We want to find the pressure at which NaEuZn2 (P4/mmm) has a lattice parameter a of 3.6648 Å, within 0.0030 Å. The runs are done with PET-OMat-S in UPET. Keep in mind that calculations are available only at 0, 1, 1.5 and 2 GPa, so the answer has to be one of these settings.

Starting at 0 GPa, we find 3.7216 Å. So far the result is too high. Recall that pressure usually shortens the lattice parameters. Following that, we try 1 GPa next and obtain 3.6807 Å. A linear estimate from the last two points puts the target near 1.39 GPa. We take the closest setting, 1.5 GPa, and obtain 3.6660 Å. This meets the target of 3.6648 Å within the tolerance, so no further runs are needed.